For SrAl2Si2 (P-3m1), the task is to find the pressure at which the lattice parameter a equals 4.123 Å to within 0.005 Å. The runs below are PBE+D3 calculations done in CP2K. The runs can only be made at the following settings: 0, 1.5, 3 and 6 GPa.

As a starting point, we take 0 GPa. The result is 4.179 Å.

To correct a value that is too high, we use the fact that pressure usually shortens the lattice parameters. This leads to 1.5 GPa, and the run gives 4.150 Å.

From the last two runs, a linear estimate gives about 2.9 GPa. The run at 3 GPa, the nearest setting available, yields 4.123 Å.

Since this is close enough to 4.123 Å, the search is complete.